The task is to find, among 13 crystals of space group P4/mmm that contain oxygen, one whose bulk modulus equals 156.6 GPa within 5.0 GPa. Calculations with PBEsol in VASP 6.6.1 are done one candidate at a time. The formation energy of each candidate is known from earlier calculations. The values are listed below.

| candidate | formation energy (eV/atom) |
|---|---|
| CaCuO2 | -1.879 |
| RbHf2AlO6 | -2.989 |
| Li5AgSO2 | -1.414 |
| Ba2TiNbO6 | -3.114 |
| ScPb2SbO6 | -1.910 |
| Sr2TaAlO6 | -3.146 |
| SrPdO2 | -1.707 |
| Ca6SiGeO2 | -1.593 |
| BaHf2SnO6 | -3.006 |
| La2ScAlO6 | -3.427 |
| Ca2TaAlO6 | -3.107 |
| Ba2ZrNbO6 | -3.169 |
| Ba2TaAlO6 | -3.064 |

Among crystals of space group P4/mmm that contain oxygen, a higher formation energy mostly goes with a lower bulk modulus. We use this to guide the search. We begin with Ba2TaAlO6. The result is 172.7 GPa. The value is too high. A higher formation energy is called for, so RbHf2AlO6 comes next (-2.989 eV/atom). The result is 159.0 GPa. This crystal meets the requirement, and the search ends.